The runs below search 12 films that contain oxygen for one whose electron affinity is 4.151 eV, allowing 0.100 eV either way. Each run covers one candidate and uses PBEsol in CP2K. The geometries were not relaxed with the method used for the values here, but with PBE.

For each candidate, the band gap is already known from previous calculations. These values are listed below.

| candidate | crystal structure | film | band gap (eV) |
|---|---|---|---|
| LuTaO4(001) | P2/c | 7.9 Å | 3.10 |
| MgSn2O3(010) | P2_1/m | 6.0 Å | 1.45 |
| ZrHfO4(001) | P2_1/c | 5.4 Å | 3.52 |
| TaVO5(100) | Pmn2_1 | 3.8 Å | 2.19 |
| TiO2(001) | C2/m | 19.0 Å | 2.47 |
| SiO2(100) | I4_1/amd | 7.1 Å | 4.40 |
| MgWO4(010) | P2/c | 17.3 Å | 3.39 |
| SnSiO4(010) | Cmmm | 13.0 Å | 1.39 |
| ZnSnO3(0001) | R-3 | 14.3 Å | 1.56 |
| MgTi2O5(001) | Cmcm | 10.1 Å | 2.14 |
| HfO2(001) | Pbca | 15.3 Å | 3.71 |
| ZrO2(100) | P4_2/nmc | 5.4 Å | 2.71 |

Within films that contain oxygen, previous results show an opposite trend between the two properties: as the band gap increases, the electron affinity mostly decreases. The next candidate is chosen with this in mind.

SiO2(100) is calculated first, with a result of 3.068 eV. Too low, so the next choice is MgWO4(010), whose band gap is smaller (3.39 eV). The result is 3.721 eV. Drawing a straight line through the last two points gives a band gap of roughly 2.72 eV for the target, and the nearest remaining candidate, ZrO2(100) (2.71 eV), yields 2.265 eV. Contrary to the rule of thumb, ZrO2(100) moved the result away from the target. The band gap alone does not decide the outcome, and the search goes on. To bring the result up, the search picks a crystal with a smaller band gap: SnSiO4(010) (1.39 eV). It gives 5.899 eV. By a linear estimate from the last two results, the target corresponds to a band gap near 2.02 eV. The closest remaining candidate is MgTi2O5(001) (2.14 eV), which yields 4.136 eV. The search stops here, since this crystal is the one that was looked for.